**Locating a crystal with a given maximum zone-centre phonon frequency without LO shift among crystals of space group R3m**

Using PET-MAD-S 1.6 in UPET, we calculate the maximum zone-centre phonon frequency without LO shift of 8 crystals of space group R3m one at a time until one comes to 733.92 cm⁻¹, within 20.00 cm⁻¹. The candidates and their known mean atomic masses are as follows.

```
candidate  mean atomic mass (u)
CaSnNCl                      52
MgZnO2                       30
TiAlN2                       26
AlInAs2                      73
Al5P3N2                      26
In5Sb3P2                    100
Ba2AuN                      121
GaIn6Sb7                    115
```

The choice is guided by what earlier results show for crystals of space group R3m, namely that a higher mean atomic mass mostly comes with a lower maximum zone-centre phonon frequency without LO shift.

For the first candidate, CaSnNCl, the calculation gives 479.04 cm⁻¹.

The result lies below the target. We therefore move to TiAlN2, with a lower mean atomic mass of 26 u, and obtain 749.55 cm⁻¹.

That matches 733.92 cm⁻¹ within the tolerance, so this crystal is the one sought, found after two runs.